Strain along [100] under uniaxial stress and the volume per atom of Zn2Pb3Te4Se (C2/m)

The strain along [100] under uniaxial stress is varied until the calculated volume per atom of Zn2Pb3Te4Se (C2/m) comes within 0.020 Å³ of 32.585 Å³. All runs use r2SCAN in the unnamed code. The setting can take only the values -0.8, 0, +0.8 and +1.6 %, and no others are available for calculation.

The search begins at 0 %, where the result is 32.301 Å³. At this stage the result was too low. It is known that stretching a crystal usually gives it more volume. Accordingly, the search moved to +1.6 %, where the calculated value was 32.583 Å³. This satisfies the tolerance. In total the search comprised two runs.